The aim is to find the thickness of a hydrogen-capped film with (001) faces at which Si (diamond) has an electron affinity of 3.29 eV, to within 0.03 eV. Each run uses r2SCAN in VASP. The geometries come from an earlier relaxation with PBEsol. No setting other than 5.4, 10.9, 16.3 and 21.8 Å is available for a run.

The first run, at 10.9 Å, gives 3.78 eV. The value is above the target, but the direction of change is not yet known. At 5.4 Å, a second run gives 3.31 eV. The target was 3.29 eV. This result is within the tolerance, so no further run is needed.